### Search for a target maximum atomic spin moment among sheets that contain selenium

This section looks for a maximum atomic spin moment of 2.6 μB, to within 0.1 μB, among 8 sheets that contain selenium. The maximum atomic spin moment of each candidate is computed separately with rVV10 in the unnamed code.

The following table gives each candidate with its density of states near the Fermi level, taken from earlier calculations.

| candidate | form | DOS within 0.2 eV of the Fermi level (states/eV per atom) |
|---|---|---|
| Mn2SbPSe6 | single layer | 0.34 |
| Fe2P2Se3S3 | single layer | 0.62 |
| MnPSe3 | 2 layers | 0.27 |
| VCrP2Se8 | 2 layers | 0.40 |
| CrSe2 | parallel, Se over Cr | 0.76 |
| VCr2Te4Se2 | 2 layers | 0.54 |
| ZrHfV2Se8 | single layer | 0.48 |
| Nb3ReSe8 | 2 layers | 0.47 |

The choice is guided by earlier results for sheets that contain selenium, in which a higher density of states near the Fermi level mostly coincides with a smaller maximum atomic spin moment.

Starting with MnPSe3, the result is 4.2 μB. This lies above the target. With its higher density of states near the Fermi level of 0.48 states/eV per atom, ZrHfV2Se8 is calculated next and gives 1.2 μB. Joining the last two results by a straight line gives about 0.38 states/eV per atom as the density of states near the Fermi level for the target. VCrP2Se8, with 0.40 states/eV per atom, is nearest among those left and gives 2.7 μB. The crystal matches the target value 2.6 μB within the tolerance, which ends the search.